Among 16 films that contain gallium, one is sought whose ionisation energy equals 6.60 eV, to within 0.05 eV. Candidates are calculated one after another with PBE, using VASP. The table below lists the mean nearest-neighbour distance of every candidate, taken from earlier calculations.

| candidate | crystal structure | film | mean nearest-neighbour distance (Å) |
|---|---|---|---|
| Al3GaSb3As(11-20) | R3m | 4.3 Å | 2.5628 |
| Ga3Sb2P(110) | – | 13 Å, P at the surface | 2.5544 |
| Ga2PN(11-20) | R3m | 7.1 Å | 2.0303 |
| Al5GaN6(10-10) | P31m | 14.1 Å | 1.8740 |
| GaAgSe2(110) | I-42d | 6.4 Å | 2.4427 |
| Ga5Sb4As(100) | Imm2 | 6.5 Å | 2.6081 |
| Al2Ga3Sb5(11-20) | R3m | 6.6 Å | 2.6886 |
| Al2Ga2SiO8(001) | C2/m | 22.5 Å | 1.8204 |
| AlGa4P5(100) | – | 9 Å, Ga at the surface | 2.3830 |
| Al3Ga2Sb2As3(010) | Cm | 8.4 Å | 2.5130 |
| Ga3InAs4(010) | Cm | 8.3 Å | 2.4880 |
| Ga6As5P(010) | Cm | 6.1 Å | 2.4422 |
| Ga4AsP2N(100) | – | 8 Å, N at the surface | 2.1489 |
| Al10Ga5Sb6As9(100) | – | 10 Å, Sb at the surface | 2.4907 |
| GaSb(110) | zinc blende | 17.6 Å | 2.6822 |
| GaAlSb2(11-20) | R3m | 4.4 Å | 2.6447 |

For films that contain gallium, the ionisation energy has been found in most cases to decrease as the mean nearest-neighbour distance increases, which informs the selection of the next candidate. The first candidate is Al5GaN6(10-10), and its ionisation energy comes out at 5.84 eV. As the result is too low, Al2Ga2SiO8(001) is chosen next, its mean nearest-neighbour distance of 1.8204 Å being smaller. It produces 6.63 eV. Accordingly, this is the crystal sought, and no further candidates need to be examined.